Goal: the biaxial strain in the (0001) plane at which the density of Co4SiGe3 (R3) reaches 8.178 g/cm³, within 0.020 g/cm³. Calculations use PBE in Quantum ESPRESSO. Calculations can be done for 0, +1, +2 and +3 % and for no other settings.

Starting point: +2 %. Result: 8.081 g/cm³. The value so far is too low. It is known that stretching a crystal usually lowers its density. So the next setting is 0 %. It gives 8.305 g/cm³. A straight line through the last two runs reaches the target at about +1.1 %. The nearest available setting is +1 %. It gives 8.192 g/cm³. The target was 8.178 g/cm³. This result is within the tolerance. No further runs are needed.